Target mean nearest-neighbour distance 2.2128 Å, tolerance 0.0300 Å, among 16 crystals of space group R3m. Calculations one candidate at a time, PET-OMAD-S in UPET.

Known in advance for all candidates: the mean atomic mass.

```
candidate   mean atomic mass (u)
AlGa2InAs4                 72.62
ZrMoCN                     53.30
GaInAsP                    72.61
ScAlN2                     24.99
Ga2In3AsP4                 68.27
Ga2In5N7                   57.97
AuCSN                      63.76
HgCdSe2                   117.74
Al2GaInBP5                 40.42
MgGeBiP                    84.22
Al3In2As4N                 62.43
ScVNO                      31.48
YAlAsP                     55.45
GaIn3P4                    67.26
Ga5Sb4As                   91.06
AlGa6As7                   69.27
```

Earlier results for crystals of space group R3m show that a higher mean atomic mass mostly goes with a larger mean nearest-neighbour distance. This guides the choice of the next candidate.

First candidate: AlGa2InAs4, with a mean nearest-neighbour distance of 2.4732 Å. The result is too high. The next candidate is ZrMoCN, with a lower mean atomic mass of 53.30 u. It gives 2.1984 Å. The target was 2.2128 Å, and this crystal meets it. Search stopped after two runs.